The goal here is to find the biaxial strain in the (001) plane at which MgSnO2 (P2_1/m) has a minimum direct gap of 3.741 eV, within 0.007 eV. We answer this with PBE0@PBE, using GPAW 26.7.0. The crystal structures were relaxed beforehand with PBEsol, a different method from the one used for these calculations. The set of allowed settings is limited to -1.5, -1, -0.5 and 0 %.

At 0 %, the first run gives a value of 3.895 eV.

The first run was made at an extreme setting, and the result was above the target. This leaves settings on one side only. We therefore try -0.5 % next and obtain 3.846 eV.

The last two runs define a straight line, which crosses the target at about -1.57 %. At -1.5 %, the nearest available setting, the result is 3.746 eV.

With this result close enough to 3.741 eV, the search ends after three runs.